### Picking a crystal by its change in volume per atom among point defects in crystals that contain sulfur

Target: a change in volume per atom of -0.6 %, with a tolerance of 0.1 %, from a pool of 13 point defects in crystals that contain sulfur. We calculate candidates one by one with r2SCAN+D3(BJ)-ATM in the unnamed code.

Earlier calculations give the distance to the site's neighbours of each candidate. The table below lists them.

| candidate | crystal structure | defect | mean distance to neighbours (Å) |
|---|---|---|---|
| ZrSn2SeS5 | P3m1 | P-doped, cell of 36 atoms | 2.62 |
| ZnCu2SiS4 | Pmn2_1 | Ga-doped, cell of 32 atoms | 2.26 |
| Ga2TeS2 | I4_1md | Cl-doped, cell of 30 atoms | 2.83 |
| TiNbW2Se4S4 | P-6m2 | 25% Sb | 2.89 |
| BiSb3Te3S3 | R3m | 16.7% P | 2.68 |
| Nb3S4 | P6_3/m | Te-doped, cell of 28 atoms | 2.77 |
| ZnCdHgS3 | Cm | As-doped, cell of 36 atoms | 2.55 |
| NbMoSe2S2 | P-6m2 | 12.5% Bi | 2.87 |
| SrCu2SiS4 | I-42m | Ge-doped, cell of 32 atoms | 2.21 |
| NbMo3S8 | P-6m2 | 4.17% P | 2.41 |
| W2SeS3 | P3m1 | As-doped, cell of 24 atoms | 2.53 |
| ScS | rock salt | In-doped, cell of 54 atoms | 2.73 |
| CuInS2 | I-42d | Ta-doped, cell of 32 atoms | 2.39 |

For point defects in crystals that contain sulfur, earlier results point to a pattern: when the distance to the site's neighbours is larger, the change in volume per atom is mostly larger as well. We choose candidates with that in mind. The first candidate is As-doped ZnCdHgS3, and its change in volume per atom comes out as 0.5 %. Too high, which points to a smaller distance to the site's neighbours. NbMo3S8 with 4.17% P, at 2.41 Å, gives -0.5 %. This is the crystal we were after, found after two runs.